### Setting the biaxial strain in the (001) plane so that Ti2NbN3 (I4/mmm) has the required volume per atom

Task: determine the biaxial strain in the (001) plane for which the volume per atom of Ti2NbN3 (I4/mmm) equals 10.213 Å³ to within 0.020 Å³, using r2SCAN calculations in VASP 6.6.1. The available settings are 0, +0.75, +1.5 and +2.25 %. Runs cannot be performed anywhere else.

We start at 0 % and obtain 9.973 Å³. So far the result is too low, and stretching a crystal usually gives it more volume. This points to +0.75 %, where we obtain 10.090 Å³.

Linearly, the target would lie at about +1.54 %. The closest setting available is +1.5 %. It gives 10.208 Å³. This falls within the tolerance, which ends the search.